Which of these 11 crystals that contain lithium has a formation energy of −0.78 eV/atom, within 0.09 eV/atom? We find out by calculating one candidate after another with rSCAN in VASP.

Known volumes per atom of the candidates, from earlier calculations:

```
candidate  structure  volume per atom (Å³)
LiGaSe2        I-42d                23.300
LiInAg2      Heusler                17.766
LiAlAg2      Heusler                15.529
LiAlF4         P-43m                11.396
LiAl2Ir      Heusler                13.484
LiTlCl3        Fm-3m                33.559
Li2AlFeO4     Pmn2_1                10.398
LiLaAg2       P4/mmm                23.351
LiGaS2         I-42d                19.879
LiRePb2O6      Fm-3m                12.405
LiGaAg2      Heusler                15.626
```

Earlier results on crystals that contain lithium link the two properties. Where the volume per atom is larger, the formation energy is mostly higher as well, and this guides which candidate to try.

LiRePb2O6 first. Its formation energy is −1.64 eV/atom. Too low. So next a crystal with a larger volume per atom: LiInAg2, whose volume per atom is 17.766 Å³. It gives −0.22 eV/atom. A straight line through the last two results puts the target at a volume per atom of about 15.652 Å³. Of the candidates left, LiGaAg2 comes nearest, at 15.626 Å³, and gives −0.20 eV/atom. LiGaAg2 moves us away from the target instead of toward it. The volume per atom alone does not settle it. We go on searching. Since that is too high, we pick a crystal with a smaller volume per atom, namely LiAl2Ir at 13.484 Å³. It gives −0.81 eV/atom. That settles it. This crystal is the one looked for.